Search among crystals that contain vanadium for a target elastic constant C33

Which of 12 crystals that contain vanadium has an elastic constant C33 of 319 GPa, within 20 GPa? Candidates are calculated one by one, using PET-MAD-S 1.6 in UPET. The table below lists the formation energy of every candidate, as obtained in earlier calculations.

| candidate | structure | formation energy (eV/atom) |
|---|---|---|
| V4N5 | I4/m | -1.1649 |
| V6CN2 | P312 | -0.9549 |
| Sc6VTe2 | P-62m | -0.6261 |
| Hf2VN3 | P-3m1 | -1.6848 |
| V2WCN2 | P3m1 | -0.8887 |
| HfVCN | R3m | -1.2167 |
| V4MoSi3 | I4/mcm | -0.5602 |
| Ba2VSbN4 | P4mm | -0.6702 |
| Zr2V2C3N | R-3m | -0.8694 |
| Zr2HfV2N5 | R-3m | -1.6240 |
| Ti2VSiC2 | P6_3mc | -0.8582 |
| La2VMoN4 | P-6m2 | -0.9626 |

In crystals that contain vanadium, earlier calculations show the elastic constant C33 tending to be lower when the formation energy is higher. Candidates are chosen with this in mind.

First candidate: V6CN2, giving an elastic constant C33 of 392 GPa. Since the value is too high, the search moves to a higher formation energy and takes Ti2VSiC2 (-0.8582 eV/atom), which yields 318 GPa. That matches the target of 319 GPa, so this is the crystal being looked for.